### Reaching a target density in AlBPN (P3m1) by adjusting the pressure

Which pressure gives AlBPN (P3m1) a density of 3.04 g/cm³, within 0.01 g/cm³? Calculations with PBEsol, carried out in CP2K 2026.2, settle this. Calculations are available only at 0, 2, 4 and 8 GPa.

The search begins at 0 GPa, which yields 2.98 g/cm³. Because pressure raises the density, the search can respond to a value that is too low in a definite way. It continues with 4 GPa. That run gives 3.05 g/cm³. This lies within the tolerance of the target, and the search ends.